Adjusting biaxial strain in the (010) plane to reach a target mean nearest-neighbour distance in CdHg3O4 (Pm)

We want the biaxial strain in the (010) plane at which CdHg3O4 (Pm) has a mean nearest-neighbour distance of 2.081 Å, with a tolerance of 0.001 Å. Each run is an rVV10 calculation in the unnamed code. The available settings are -2, -1, 0, +1 and +2 %. Values between them cannot be run.

We start at 0 %. The result is 2.094 Å. At this point the result is too high. It is known that stretching a crystal usually moves its atoms apart. Applying this, the next setting is -1 %, and the run gives 2.088 Å. A straight line through the last two runs reaches the target at about -2.2 %. The nearest available setting is -2 %, and it gives 2.081 Å. This lies within the tolerance around the target, and the search is complete after three runs.